At what biaxial strain in the (0001) plane does the mean nearest-neighbour distance of Ta3W2C5 (R-3m) reach 2.1856 Å within 0.0020 Å? Runs with PET-MAD-S 1.6 in UPET 0.3.1 settle this. Calculations are available only at -1.5, 0, +1.5 and +3 %, so the answer must be chosen from these settings.

At 0 %, the starting point, the result is 2.1945 Å. The value so far is too high. Since stretching a crystal usually moves its atoms apart, the next run uses -1.5 %, which gives 2.1856 Å. The target of 2.1856 Å is thereby reached within the tolerance, after two runs in total.